Let us find the pressure at which CaSe (rock salt) reaches a band gap of 3.52 eV, to within 0.01 eV. We try settings one at a time, calculating each with ABINIT at the G0W0@PBE level. A relaxation with PBEsol provided the crystal structures for these calculations. For this exercise, a calculation can be done at 0, 1, 2 and 4 GPa, but not in between or beyond these values.

At 0 GPa, the first calculation gives 3.58 eV. We began at one end of the range and got a value above the target. The search can only continue in one direction now. Trying 2 GPa gives 3.46 eV. The last two runs define a straight line that meets the target at around 1.0 GPa. At 1 GPa, the closest setting, we get 3.52 eV. That is close enough to the target of 3.52 eV, and we can stop.